The task is to find the pressure that brings the lattice parameter a of SrCa5Li3Pt3 (Cm) to 7.4068 Å within 0.0070 Å. To this end, calculations were performed with HSE06 in the unnamed plane-wave code. Runs are possible at 0, 0.5, 1 and 2 GPa and at no other settings.

The initial run was made at 0 GPa and produced 7.4257 Å.

It is established that pressure usually shortens the lattice parameters. Given that the value so far is too high, the next setting to examine is 1 GPa, and its result is 7.3629 Å.

A straight line through the last two runs reaches the target at about 0.30 GPa. The nearest available setting is 0.5 GPa, which gave 7.3925 Å.

The search ends without a setting that satisfies the tolerance. The target of 7.4068 Å falls between the results for the adjacent settings 0 GPa and 0.5 GPa, and both remain outside the tolerance. Of these, 0.5 GPa comes closest, giving 7.3925 Å. A straight line between the two results would reach the target at about 0.28 GPa.